Find, with rigid-ion Morse in LAMMPS, the biaxial strain in the (0001) plane that gives BaSr2Ti3O9 (P-3m1) a density of 5.27 g/cm³ within 0.01 g/cm³. The available settings are 0, +0.75, +1.5 and +2.25 %, and no others.

The run at 0 % comes out at 5.39 g/cm³. The current value is too high. As stretching a crystal usually lowers its density, +0.75 % is the setting to try next. It gives 5.33 g/cm³.

Drawing a straight line through the last two results gives roughly +1.50 %. The closest setting, +1.5 %, yields 5.27 g/cm³. The result is close enough to 5.27 g/cm³, so the search is complete after three runs.